**Finding the pressure that gives MgSnTeS (P4/mmm) the wanted volume per atom**

Our question is this: which pressure brings the volume per atom of MgSnTeS (P4/mmm) to 25.323 Å³, to within 0.050 Å³? To find out, we run calculations with PBE in VASP. One practical point before we go on: calculations can be done only at 0, 0.5, 1, 1.5 and 2 GPa.

For a start, we try 0 GPa, which gives 26.074 Å³.

Our result is too high, so we need to move the setting. We know that pressure lowers the volume per atom. That points us to 0.5 GPa, which gives 25.816 Å³.

A linear estimate based on the last two runs points to about 1.46 GPa. At 1.5 GPa, the nearest available setting, the result is 25.339 Å³.

We have hit the target of 25.323 Å³ closely enough, so no more runs are needed. In total the search took three runs.